Searching crystals of three elements for a given formation energy

Take 11 crystals of three elements. We're looking for a formation energy of -1.39 eV/atom, to within 0.06 eV/atom. We compute one candidate at a time, with PBEsol in VASP 6.6.1.

What we know going in is the mean atomic mass of every candidate:

```
candidate  structure  mean atomic mass (u)
TiWN            P3m1                 81.90
Sn5Se3S2        C2/m                 89.46
HfAlPd2       P4/mmm                104.58
MgZn3O4         Cmmm                 35.56
MnNi5Pt2        Cmmm                 92.32
NaVS2          P-3m1                 34.51
PbAs2O6        P-31m                 50.34
VAgP2           R-3m                 55.19
Zr2NbN3         Immm                 52.90
Li4Se3S         P3m1                 37.09
Zr3VC4         Pm-3m                 46.58
```

In crystals of three elements, earlier results link the two. A higher mean atomic mass mostly means a higher formation energy. We let that steer the choice. The first run is HfAlPd2, and it gives -0.79 eV/atom. That's above the target. We go for a lower mean atomic mass: Sn5Se3S2, with 89.46 u. Result: -0.45 eV/atom. The result for Sn5Se3S2 moved away from the target. That goes against the rule of thumb. So the mean atomic mass isn't all that counts. We keep going. We continue with PbAs2O6, whose mean atomic mass is lower at 50.34 u, because the last result is too high. This yields -1.38 eV/atom. This crystal fits. The search ends here.